My aim was to find the pressure for which the volume per atom of GaN (wurtzite) comes to 10.82 Å³ with an accuracy of 0.03 Å³. I did this with Tersoff in LAMMPS. I could only run the calculations at 0, 4, 8 and 12 GPa.

I began with a run at 0 GPa, which gave 11.38 Å³. Because pressure lowers the volume per atom, and my value was too high, I tried 4 GPa next and obtained 11.17 Å³.

The straight line through the two most recent points meets the target at about 10.7 GPa, so I chose 12 GPa as the nearest possible setting. This gave 10.81 Å³. That is close enough to the target of 10.82 Å³, and the search ended after three runs.